We want to find the pressure that brings the lattice parameter c of Al6CuRu2 (C2/m) to 9.3719 Å, with a tolerance of 0.0100 Å, using r2SCAN calculations in VASP. The setting cannot be varied freely here, because results can be obtained at 0, 2.5, 5 and 10 GPa and at no other values.

At 0 GPa, the starting point, the result is 9.4345 Å. At this stage the value is too high. It is known that pressure usually shortens the lattice parameters, and so the setting 5 GPa should bring the value closer to the target. The run gives 9.3204 Å. The straight line through the two latest runs meets the target at about 2.7 GPa. Taking the nearest available setting, 2.5 GPa, we find 9.3747 Å. The result is within the tolerance of the target, so we stop here, having made three runs.